For Sr3Ru2O7 (I4/mmm), the aim was to find the biaxial strain in the (001) plane at which the mean nearest-neighbour distance came to 2.1281 Å, to within 0.0010 Å. This was done by calculations with r2SCAN, using VASP 6.6.1. No settings other than -2.4, -1.2, 0, +1.2 and +2.4 % could be used for the runs.

Starting at 0 %, the calculation gave 2.1243 Å. So far the result had been too low. It is known that stretching a crystal usually moves its atoms apart. The search therefore moved to +2.4 %, and this gave 2.1327 Å. A straight line through the last two runs reached the target at about +1.1 %. The nearest available setting was +1.2 %, which gave 2.1288 Å. This result met the target of 2.1281 Å within the tolerance, which ended the search after three runs.